Search among crystals that contain silicon for a target effective electron mass

This section searches 11 crystals that contain silicon for an effective electron mass of 0.263 mₑ ± 0.010 mₑ. Calculations use r2SCAN in VASP 6.6.1, one candidate at a time. The table lists the band gap of every candidate, taken from earlier calculations.

| candidate | structure | band gap (eV) |
|---|---|---|
| Mg2SiGeN4 | P2_1 | 4.1 |
| SiGeSn2O8 | Cmmm | 2.3 |
| Mg2SiGeN4 | Pc | 4.1 |
| Si4Ge5Sn | Imm2 | 0.5 |
| Si3Ge3N8 | P31c | 4.1 |
| MgCdSi2As4 | I-4 | 1.6 |
| Be2SiSnAs4 | I-4 | 1.0 |
| Hf2SiSnO8 | Cmm2 | 3.7 |
| Ba2SrSi6N2O12 | P3 | 5.3 |
| HfSi2SnO8 | Cmmm | 3.6 |
| Si3Ge3N8 | R-3m | 3.1 |

The choice of the next candidate follows a trend seen in earlier results for crystals that contain silicon: a larger band gap mostly comes with a larger effective electron mass.

MgCdSi2As4 is calculated first. Result: 0.229 mₑ.

Too low. Next candidate with a larger band gap: SiGeSn2O8 (2.3 eV), result 0.259 mₑ.

The crystal sought has been found, after two runs.